### The lattice parameter c of Cu2Ag2PF (P4mm) as a function of the pressure

Which pressure brings the lattice parameter c of Cu2Ag2PF (P4mm) to 5.621 Å, within 0.010 Å, was established by successive LDA calculations with the unnamed code. Calculations are available only at 0, 5, 10, 15 and 20 GPa, so the search is confined to these settings.

The first calculation, at 10 GPa, gives 5.562 Å. To learn how the value responds, a second run at 20 GPa follows the first, too low, result. It gives 5.617 Å. This lies within the tolerance, and the search ended there.